### Tuning ZrCl4 (P2/c) to a chosen formation energy by varying the share of Cl replaced by Br

For ZrCl4 (P2/c), we look for the share of Cl replaced by Br at which the formation energy comes to -1.8136 eV/atom within 0.0200 eV/atom. All runs use PET-MAD-S 1.6+D3(BJ) and are done in UPET. Runs can be done at 0, 37.5, 62.5, 87.5 and 100 %, but not at any setting in between or beyond.

A first calculation at 0 % yields -2.1603 eV/atom.

The value from the first run, taken at one end of the settings, is too low. Settings on one side are all that is left to try. Next comes 62.5 %, giving -1.9492 eV/atom.

That moved in the right direction without getting there, so we go on to 87.5 % and get -1.8642 eV/atom.

The last step went the right way but not far enough, so the next run is at 100 %, further on. It gives -1.8211 eV/atom.

This result is close enough, so no further runs are needed.